The question was which of these 9 films that contain arsenic has an electron affinity of 3.74 eV, give or take 0.04 eV. I ran the candidates one by one with HSE06@PBE in GPAW. I didn't relax the structures with the method used here. They had been relaxed with PBEsol beforehand. These are the band gaps from earlier calculations, one per candidate.

```
candidate,crystal structure,film,band gap (eV)
Be5Sn5As4P6(110),–,"10 Å, As at the surface",0.87
Al3Ga2As3P2(010),Cm,5.9 Å,0.99
Al2InAs2P(100),I-4m2,6.1 Å,0.74
AlGaSbAs(11-20),–,"8 Å, Sb at the surface",1.03
Ga5InAs6(10-10),P31m,18.2 Å,1.45
Ga3AsP2(010),Imm2,11.7 Å,1.53
In2AsP(11-20),R3m,8.5 Å,1.65
Ga5Sb4As(100),I-4,19.0 Å,1.12
Ga4Sb2AsP(010),Cm,6.2 Å,0.58
```

For films that contain arsenic, earlier results show a clear trend. A larger band gap usually means a smaller electron affinity. So I picked candidates with that in mind. The first candidate was Ga5Sb4As(100). Its electron affinity came out at 3.90 eV. Too high. Next was Ga5InAs6(10-10), with a larger band gap of 1.45 eV. The result was 3.78 eV. This one fits, so I stopped here.